**Matching a target elastic constant C12 within crystals that contain tellurium**

Which of 10 crystals that contain tellurium has an elastic constant C12 of 55 GPa, within 1 GPa? The elastic constant C12 is calculated for one candidate at a time with Stillinger-Weber in LAMMPS.

The table below lists the mean nearest-neighbour distance of every candidate, taken from earlier calculations.

```
candidate	structure	mean nearest-neighbour distance (Å)
ZnCd4TeS4	I-4m2	2.5097
Cd3Te2Se	I-4m2	2.7235
ZnCd4Te5	R3m	2.7486
Zn2CdHg3Te6	P3m1	2.7134
ZnCd3Te2Se2	P3m1	2.6345
ZnHg4Te4Se	R3m	2.6985
Cd4TeSe2S	P3m1	2.6083
Cd4Te3Se	P-4m2	2.7446
Zn5Te3S2	R3m	2.4740
Zn4TeSe3	P-43m	2.4938
```

In earlier results for crystals that contain tellurium, mean nearest-neighbour distance and elastic constant C12 have mostly moved in opposite directions, a larger mean nearest-neighbour distance going with a lower elastic constant C12. This helps decide which candidate to try. For the first candidate, ZnHg4Te4Se, the result is 37 GPa. That is too low, so a crystal with a smaller mean nearest-neighbour distance comes next: Cd4TeSe2S, whose mean nearest-neighbour distance is 2.6083 Å. It gives 32 GPa. This step, to Cd4TeSe2S, went against the rule of thumb and away from the target. The mean nearest-neighbour distance is therefore not everything, and the search continues. Since the value is too low, the search turns to a smaller mean nearest-neighbour distance, choosing Zn5Te3S2 (2.4740 Å). It gives 79 GPa. A linear estimate places the target at a mean nearest-neighbour distance of about 2.5426 Å. The nearest candidate still available is ZnCd4TeS4, with 2.5097 Å, and its result is 34 GPa. Joining the last two results with a straight line points to a mean nearest-neighbour distance of roughly 2.4930 Å. Of those left, Zn4TeSe3, at 2.4938 Å, is nearest. It gives 55 GPa. This crystal is the one that was looked for, so the search ends after five runs.